Finding the strain along [11-20] under uniaxial stress that gives HfTa4NbC6 (P3m1) its target density

Goal: find the strain along [11-20] under uniaxial stress at which the density of HfTa4NbC6 (P3m1) reaches 12.84 g/cm³, within 0.02 g/cm³. We run PET-OMat-S calculations in UPET. We can run the calculations only at -2.4, -1.2, 0, +1.2 and +2.4 %.

At 0 % the calculation returns 12.90 g/cm³.

We know that stretching a crystal usually lowers its density. With the value too high, the next setting is +1.2 %, and it returns 12.83 g/cm³.

The result falls within the tolerance, and the search ends.

We interpolate between runs and find that exactly 12.84 g/cm³ corresponds to about +1.03 %.